# Matching a wanted mean nearest-neighbour distance within crystals that contain tellurium

Among 11 crystals that contain tellurium, one is sought whose mean nearest-neighbour distance is 2.9423 Å within 0.0090 Å. Calculations with LDA in CP2K are run on one candidate after another.

Already known for all candidates is the mean atomic mass, listed below.

\begin{tabular}{lr}
\hline
candidate & mean atomic mass (u) \\
\hline
Zn2Cd2TeSe2S (R3m) & 84 \\
GeTe (Pnma) & 100 \\
HgSnSb2Te5 (P3m1) & 133 \\
GaInBi4Sb2Te12 (Pm) & 140 \\
CdHgTeSe (P4/mmm) & 130 \\
GeSnSb4Te8 (R-3m) & 121 \\
MgCd4Te5 (R3m) & 111 \\
GeBiSb3Te7 (P3m1) & 128 \\
Bi2Te2S (R3m) & 141 \\
InBiTeSe2 (R3m) & 122 \\
ScSb3Te2Se4 (R3m) & 98 \\
\hline
\end{tabular}

Earlier results for crystals that contain tellurium show that those with a higher mean atomic mass mostly have a larger mean nearest-neighbour distance. We use this to choose the next candidate. The search opens with ScSb3Te2Se4, whose mean nearest-neighbour distance is 2.8332 Å. That is too low, so next is a crystal with a higher mean atomic mass. This is MgCd4Te5, at 111 u, and it gives 2.7885 Å. The rule of thumb fails for MgCd4Te5, whose result moved away from the target. The mean atomic mass is clearly not the whole story. Since the result is too low, we turn to CdHgTeSe, which has a higher mean atomic mass (130 u). It gives 2.9008 Å. Drawing a straight line through the last two results, the target should lie near a mean atomic mass of 137 u. The closest remaining candidate is GaInBi4Sb2Te12 (140 u), which gave 2.9423 Å. This crystal meets the target, and we stop.